We want to find, among 10 crystals that contain zirconium, a crystal whose product of resistivity and mean free path is 6.84 ×10⁻¹⁶ Ω m², allowing 0.40 ×10⁻¹⁶ Ω m². The product of resistivity and mean free path is calculated for one candidate after another with r2SCAN in VASP. From earlier calculations we already know the Fermi velocity of every candidate. They are collected here.

| candidate | mean Fermi velocity (×10⁵ m/s) |
|---|---|
| ZrF2 (I4/mmm) | 2.730 |
| ZrWC2 (P-6m2) | 3.064 |
| ZrN (rock salt) | 10.388 |
| ZrWGe2 (P-6m2) | 3.897 |
| ZrP2 (P6/mmm) | 7.790 |
| ZrAlCu2 (Heusler) | 7.707 |
| ZrNbC (R3m) | 4.070 |
| ZrCl2 (fluorite) | 1.376 |
| ZrHf2N (Cmmm) | 4.272 |
| ZrC2 (P6/mmm) | 8.630 |

Among crystals that contain zirconium, a higher Fermi velocity has mostly gone with a smaller product of resistivity and mean free path in earlier results. We use this to decide which candidate to try.

The first candidate is ZrF2, and its product of resistivity and mean free path comes out as 12.60 ×10⁻¹⁶ Ω m².

That is too high, so we turn to a crystal with a higher Fermi velocity: ZrHf2N, whose Fermi velocity is 4.272 ×10⁵ m/s. It gives 18.17 ×10⁻¹⁶ Ω m².

Contrary to the rule of thumb, ZrHf2N took us further from the target. The Fermi velocity alone does not decide the outcome, and we carry on. We are above the target, so we move to a higher Fermi velocity and take ZrC2 (8.630 ×10⁵ m/s). The result is 7.25 ×10⁻¹⁶ Ω m².

Since the value is too high, we pick a candidate with a higher Fermi velocity. That is ZrN, at 10.388 ×10⁵ m/s, which yields 6.69 ×10⁻¹⁶ Ω m².

That matches the target of 6.84 ×10⁻¹⁶ Ω m², so this crystal is the one sought.